The goal is a density of 4.31 g/cm³, within 0.01 g/cm³, for TiO2 (P4_2/mnm). The setting to adjust is the biaxial strain in the (001) plane, and each run uses PBEsol in the unnamed plane-wave code. Keep in mind that calculations are possible at -1, -0.5, 0, +0.5 and +1 % only.

We start at +0.5 % and obtain 4.25 g/cm³.

So far the result is too low, and it is known that stretching a crystal usually lowers its density. The search therefore continues with -0.5 % and obtains 4.31 g/cm³. The target of 4.31 g/cm³ is now met within the tolerance, and the search is complete.